# Finding the biaxial strain in the (110) plane that gives InTlTe2 (I4/mcm) a chosen volume per atom

In this part I wanted to find out at which biaxial strain in the (110) plane the volume per atom of InTlTe2 (I4/mcm) reaches 30.0 Å³, within 0.1 Å³. To answer this I ran calculations with LDA in VASP 6.6.1. I could only run the calculations at -1, 0, +1 and +2 %.

My first run, at 0 %, gave 30.4 Å³. Because stretching a crystal usually gives it more volume, and my value was too high, I tried -1 % next and obtained 30.0 Å³. The result is within the tolerance, which ended the search after two runs.